## Searching among crystals of four elements for a target mean nearest-neighbour distance

Calculations with r2SCAN+D3(BJ) in VASP are used to identify which of 10 crystals of four elements has a mean nearest-neighbour distance of 2.648 Å, to within 0.030 Å. They are done one candidate at a time. The following table gives the known mean atomic mass of every candidate.

\begin{tabular}{lrr}
\hline
candidate & structure & mean atomic mass (u) \\
\hline
MgCdSnO3 & P4mm & 50.57 \\
InB3As2N2 & Imm2 & 40.64 \\
Nb4TeSe4S3 & P3m1 & 75.94 \\
ScIn2Sb2As & P-6m2 & 98.84 \\
MgZnSn2O6 & R3 & 42.31 \\
TaV2ReS8 & P2/m & 60.46 \\
Li2MgCdF6 & P4/mmm & 26.46 \\
Na2La2BiCl5 & I4/mmm & 71.00 \\
TiWTeS3 & P3m1 & 75.91 \\
Mo2Sn2Te5S3 & Pm & 96.96 \\
\hline
\end{tabular}

Among crystals of four elements, a higher mean atomic mass has mostly been found together with a larger mean nearest-neighbour distance in earlier results. The search makes use of this.

The calculation for TaV2ReS8, the first candidate, yields 2.367 Å. Since the value lies below the target, Nb4TeSe4S3 follows, with its higher mean atomic mass of 75.94 u. It yields 2.560 Å. This is too low, so a crystal with a higher mean atomic mass is chosen next: Mo2Sn2Te5S3, with a mean atomic mass of 96.96 u. It gives 2.614 Å. Too low. We move to a higher mean atomic mass and take ScIn2Sb2As, whose mean atomic mass is 98.84 u. The result is 2.712 Å. In total, four runs were carried out. Their results, like the rule used to choose candidates, indicate that the wanted crystal should have a mean atomic mass between 96.96 u and 98.84 u. Since no untried candidate lies within these bounds, the search stops at this point. The nearest value obtained was 2.614 Å, for Mo2Sn2Te5S3.